Locating the biaxial strain in the (001) plane at which Fe2Co3Pt3 (P-4m2) attains a given volume per atom

We seek the biaxial strain in the (001) plane at which the volume per atom of Fe2Co3Pt3 (P-4m2) equals 13.291 Å³ to within 0.020 Å³. The calculations use PBE as implemented in Quantum ESPRESSO 7.5. Runs are limited to -1.6, -0.8, 0, +0.8 and +1.6 %, and no intermediate settings are available.

The initial calculation at 0 % yields 13.117 Å³. So far the value is too low. It is known that stretching a crystal usually gives it more volume. The search therefore moves to +0.8 %, which gives 13.204 Å³. A linear estimate from the last two results places the target near +1.60 %. We therefore run at +1.6 %, the closest available setting, and obtain 13.286 Å³. With this, the target of 13.291 Å³ is met within the tolerance, and the search stops here.